The target is a change in volume per atom of −0.52 % for TaVN2 (P-6), with a tolerance of 0.07 %. We vary the pressure and calculate each setting with PBE in VASP. Keep in mind that calculations can be run only at 1.5, 3, 4.5 and 6 GPa, so the answer has to be one of these settings.

At 6 GPa, the first calculation gives −2.01 %. Since the first run, at the very edge of the range, fell short of the target, the search could only move one way. The run at 4.5 GPa followed and returned −1.53 %.

A straight line through the last two runs reaches the target at about 1.3 GPa. The nearest available setting is 1.5 GPa, which gives −0.52 %. This is within the tolerance, so the search ends here.

For reference, every run is collected in the following table in the order it was carried out.

| pressure (GPa) | change in volume (%) |
|---|---|
| 6 | −2.01 |
| 4.5 | −1.53 |
| 1.5 | −0.52 |